## Searching crystals of three elements for a wanted effective electron mass

Here we have 10 crystals of three elements, and we look for one with an effective electron mass of 0.40 mₑ, within 0.01 mₑ. The effective electron mass is calculated for one candidate at a time with r2SCAN in VASP.

Before we start, it helps to look at the band gap of each candidate. These values come from earlier calculations:

| candidate | structure | band gap (eV) |
|---|---|---|
| Al2B3Sb5 | C2 | 0.88 |
| Na2TeBr6 | Fm-3m | 2.01 |
| ZrSO | P4/nmm | 1.19 |
| Si2SnO6 | C2 | 4.07 |
| Cd8Te7Se | Pmm2 | 1.02 |
| Ba2AsCl | R-3m | 1.39 |
| Cs4HgP2 | R-3m | 1.03 |
| KBaI3 | R-3 | 4.74 |
| MnCdS2 | Cm | 1.83 |
| Li5SbO5 | C2/m | 3.91 |

For crystals of three elements, a larger band gap mostly goes with a larger effective electron mass, as earlier results show. That helps us decide which candidate to try.

The first candidate is Si2SnO6, which gives 0.58 mₑ.

The value is above the target. We move to a smaller band gap and pick MnCdS2, with 1.83 eV, which gives 0.24 mₑ.

Since the result is too low, the next candidate should have a larger band gap. We take Li5SbO5 (3.91 eV) and get 0.57 mₑ.

Too high. So we look for a smaller band gap and choose Na2TeBr6, at 2.01 eV. Its result is 0.37 mₑ.

This search ends without finding the crystal we wanted. According to the results so far and the rule we used to choose candidates, its band gap should lie between 2.01 eV and 3.91 eV. None of the untried candidates has a band gap in that range. Over all four runs, the closest result was the one for Na2TeBr6, at 0.37 mₑ.